Among 13 crystals of the CdI2 type, which one has a band gap of 5.668 eV to within 0.200 eV? I find out by calculating candidates one by one with LDA, in FLEUR. Before these calculations I relaxed the crystal structures with a different method, r2SCAN+D3(BJ). The mean atomic mass of each candidate is already known and is listed below.

| candidate | mean atomic mass (u) |
|---|---|
| VTe2 | 102 |
| NiO2 | 30 |
| HfO2 | 70 |
| NiSe2 | 72 |
| SnTe2 | 125 |
| PbI2 | 154 |
| HfTe2 | 145 |
| VSe2 | 70 |
| SnS2 | 61 |
| SiO2 | 20 |
| BeCl2 | 27 |
| PtO2 | 76 |
| TiTe2 | 101 |

Earlier results for crystals of the CdI2 type show that those with a higher mean atomic mass mostly have a smaller band gap, and I use this to guide the choice.

1. A first calculation, for TiTe2, gives a band gap of 0.000 eV.
2. Since the result lies below the target, I choose a candidate with a lower mean atomic mass. It is SiO2 (20 u), and the result is 6.333 eV.
3. Drawing a straight line through the two latest results, I expect the target at a mean atomic mass of roughly 29 u. Among those left, NiO2, at 30 u, is nearest, and I obtain 0.743 eV.
4. The linear estimate through the last two points is a mean atomic mass of 21 u. The nearest candidate still open is BeCl2, with 27 u. The result is 5.618 eV.

The search is complete after four runs, since this is the crystal sought.